The band gap across crystals of space group R-3 and the search for a target value

The task is to find, among 14 crystals of space group R-3, a crystal whose band gap is 2.51 eV, within 0.20 eV. Each candidate is calculated in turn with LDA as implemented in SIESTA 5.4.2. For each candidate, the volume per atom from earlier calculations is given in the table below.

```json
[
  {"candidate": "Li2TaNbO6", "volume per atom (Å³)": 10.260},
  {"candidate": "MgSnSe3", "volume per atom (Å³)": 24.246},
  {"candidate": "LiAlC2O6", "volume per atom (Å³)": 8.255},
  {"candidate": "ZrHf2S6", "volume per atom (Å³)": 20.673},
  {"candidate": "Li8PtO6", "volume per atom (Å³)": 8.143},
  {"candidate": "KSbO3", "volume per atom (Å³)": 15.033},
  {"candidate": "AlGaS3", "volume per atom (Å³)": 17.334},
  {"candidate": "MoSn2Se6", "volume per atom (Å³)": 23.609},
  {"candidate": "Li8PbO6", "volume per atom (Å³)": 9.078},
  {"candidate": "Al3GaO6", "volume per atom (Å³)": 9.111},
  {"candidate": "Al2O3", "volume per atom (Å³)": 8.719},
  {"candidate": "Ir3RuSe8", "volume per atom (Å³)": 17.911},
  {"candidate": "Li8WO6", "volume per atom (Å³)": 8.266},
  {"candidate": "MgHfO3", "volume per atom (Å³)": 11.107}
]
```

In crystals of space group R-3, as earlier results show, those with a larger volume per atom mostly have a smaller band gap. The search is directed accordingly. The first candidate is Al3GaO6, with a band gap of 4.96 eV. Since the result is too high, the next candidate should have a larger volume per atom. We choose KSbO3, with 15.033 Å³, and obtain 2.65 eV. This crystal is therefore the one that was sought, and the search ends after two runs.